Objective: a volume per atom of 14.65 Å³ ± 0.02 Å³ for SiGeO4 (P2_1), reached by adjusting the strain along [001] under uniaxial stress. Method: PBEsol, run in VASP 6.6.1. The search is confined to -0.8, 0, +0.8 and +1.6 %, since runs are possible at these settings only.

At 0 %, the first calculation yields 14.77 Å³. The result so far is too high, and stretching a crystal usually gives it more volume. On that basis the search continues with -0.8 %, which returns 14.64 Å³.

This agrees with the target within tolerance, which ends the search. An interpolation between the runs places exactly 14.65 Å³ at about -0.738 %.